We seek the strain along [0001] under uniaxial stress at which LiHO (R3m) has a minimum direct gap of 4.776 eV, within 0.005 eV. The answer comes from PBEsol calculations in Quantum ESPRESSO. Only the settings -4.5, -3, -1.5 and 0 % are available for runs.

At 0 %, the first run yields 4.708 eV.

The search started from an extreme setting. That run gave a value that was too low. All remaining settings therefore lie on one side. The next choice was -1.5 %, which gave 4.744 eV.

A linear estimate from the last two runs points to about -2.8 %. We run the closest setting, -3 %, and get 4.774 eV.

This meets the target of 4.776 eV within the tolerance. The search ends after three runs.